**Finding the strain along [0001] under uniaxial stress that gives GaIn2Sb3 (P3m1) the wanted volume per atom**

For GaIn2Sb3 (P3m1), the volume per atom should come to 32.13 Å³, within 0.02 Å³, and the task is to find the strain along [0001] under uniaxial stress that does this. Calculations are made with PBEsol in VASP 6.6.1. The setup allows runs at -3, -2, -1 and 0 %, with no settings in between or beyond these.

Starting at 0 %, the calculation gives 32.63 Å³. The value so far is too high. Since stretching a crystal usually gives it more volume, the next run moves to -1 %, which gives 32.46 Å³. A straight line through the last two runs reaches the target at about -2.9 %. The nearest available setting is -3 %, which gives 32.14 Å³. That is close enough to the target of 32.13 Å³, and the search stops after three runs.